Calculations with PBE in CP2K are used to find, among 12 crystals of space group Amm2 that contain oxygen, one with a band gap of 2.943 eV within 0.100 eV. Each calculation treats a single candidate. The formation energy of each candidate is known from earlier calculations and is listed in the following table.

```json
[
  {"candidate": "MoTeSO9", "formation energy (eV/atom)": -0.841},
  {"candidate": "Zr2TiPb3O9", "formation energy (eV/atom)": -2.379},
  {"candidate": "ZrHf2SnO8", "formation energy (eV/atom)": -2.966},
  {"candidate": "ZrWO5", "formation energy (eV/atom)": -2.616},
  {"candidate": "SrTi2SnO6", "formation energy (eV/atom)": -2.695},
  {"candidate": "KLaHf2O6", "formation energy (eV/atom)": -3.330},
  {"candidate": "CaHf2SnO6", "formation energy (eV/atom)": -2.969},
  {"candidate": "MoTeSeO9", "formation energy (eV/atom)": -0.663},
  {"candidate": "MgZnGe4O10", "formation energy (eV/atom)": -1.588},
  {"candidate": "VMoO5", "formation energy (eV/atom)": -2.013},
  {"candidate": "KLaZr2O6", "formation energy (eV/atom)": -3.184},
  {"candidate": "IrMoO5", "formation energy (eV/atom)": -1.255}
]
```

For crystals of space group Amm2 that contain oxygen, previous calculations indicate that the band gap is mostly smaller where the formation energy is higher. The candidates are selected on this basis.

Starting with MgZnGe4O10, one obtains 1.414 eV. Being below the target, the result points to a crystal with a lower formation energy. For ZrWO5, with −2.616 eV/atom, the calculation gives 0.150 eV. The result for ZrWO5 moved away from the target, contrary to the rule of thumb, so the formation energy alone does not determine the outcome. The search continues. Since the value is too low, the search moves to a lower formation energy and takes KLaHf2O6 (−3.330 eV/atom), which yields 3.507 eV. A linear estimate from the last two results puts the target near a formation energy of −3.210 eV/atom. The closest remaining candidate is KLaZr2O6, with −3.184 eV/atom, which yields 3.222 eV. The result exceeds the target. The next candidate is therefore CaHf2SnO6, whose formation energy is higher at −2.969 eV/atom. Its result is 2.887 eV. The crystal thus meets the target of 2.943 eV, and no further candidate is examined.